For Cd2SeS (P-4m2), we look for the biaxial strain in the (001) plane that brings the maximum zone-centre phonon frequency without LO shift to 227.8 cm⁻¹, within 0.4 cm⁻¹. Each setting is calculated with SevenNet-0, using SevenNet 0.13.0. Only the following settings can be run: -0.75, 0, +0.75 and +1.5 %.

A first calculation at 0 % gives 230.8 cm⁻¹. That is higher than wanted, but from one run the direction is unclear. A run at +0.75 % gives 227.7 cm⁻¹. Since this lies within the tolerance, the setting is accepted and the search ends. An interpolation of the runs gives about +0.726 % for exactly 227.8 cm⁻¹.